We ask at which strain along [001] under uniaxial stress the band gap of MnH4Cl2O2 (C2/m) reaches 3.08 eV, within 0.01 eV. r2SCAN calculations in VASP 6.6.1 answer this. Calculations are available only at -3, -1.5, 0, +1.5 and +3 %.

Run one uses 0 % and gives 3.04 eV. The value lies below the target. A second run, at +3 %, gives 3.12 eV and shows the direction. A straight line through the last two points meets the target near +1.5 %. We take +1.5 %, the nearest setting, which gives 3.08 eV. The result lies within the tolerance. The search ends after three runs.